The question is at which pressure the lattice parameter a of Sc2GeTe2Se2 (I-4m2) reaches 5.5279 Å, within 0.0060 Å. Calculations with MACE-MPA-0 in MACE answer it. The set of accessible settings is limited to 0, 1, 2, 3 and 4 GPa.

At 0 GPa, the first run gives 5.6467 Å.

Status: the value is too high. Known relation: pressure usually shortens the lattice parameters. Next setting: 2 GPa. Result: 5.5842 Å.

By a straight line through the last two points, the target lies near 3.8 GPa. 4 GPa is the nearest setting available. It yields 5.5293 Å.

This lies within the tolerance. The search ends after three runs.